Search over biaxial strain in the (100) plane for a prescribed effective hole mass of MgZn3Cd2O6 (Cm)

To identify the biaxial strain in the (100) plane giving an effective hole mass of 1.13 mₑ (tolerance 0.01 mₑ) for MgZn3Cd2O6 (Cm), we performed mBJ calculations in VASP at several settings. Structural relaxation had been carried out with r2SCAN before the present calculations. Runs are available at 0, +1.2, +2.4 and +3.6 % and at no other settings.

A calculation at 0 % gives a value of 1.10 mₑ.

An undershoot at the very first run, which used the outermost setting, leaves a single direction open. Moving one step in that direction, to +1.2 %, gives 1.13 mₑ.

This meets the target within the tolerance, and the search is therefore complete.